Using PBEsol in SIESTA 5.4.2, we look for the biaxial strain in the (11-20) plane at which GaN (wurtzite) has a volume per atom of 11.92 Å³, give or take 0.03 Å³. Calculations are only available at the following settings: 0, +1.2, +2.4 and +3.6 %.

The starting point is 0 %, with a result of 11.51 Å³.

The value so far is too low. Since stretching a crystal usually gives it more volume, the next setting to try is +2.4 %, which gave 11.91 Å³.

This is close enough to the target of 11.92 Å³, and the search ends after two runs.